I search for the pressure that gives GaAlP2 (P3m1) a maximum zone-centre phonon frequency without LO shift of 448.74 cm⁻¹ (tolerance 0.60 cm⁻¹), calculating with PBEsol in VASP. I can only run the calculations at 0, 0.5, 1 and 2 GPa.

Run 1, at 0 GPa, gives 436.27 cm⁻¹. With the first run at an end of the range and its value too low, only settings on one side remain. I tried 1 GPa and got 442.48 cm⁻¹. From a straight line through the last two runs the target should lie at about 2.01 GPa. At 2 GPa, the closest I can use, I get 448.47 cm⁻¹. Close enough to 448.74 cm⁻¹. I stop the search after three runs.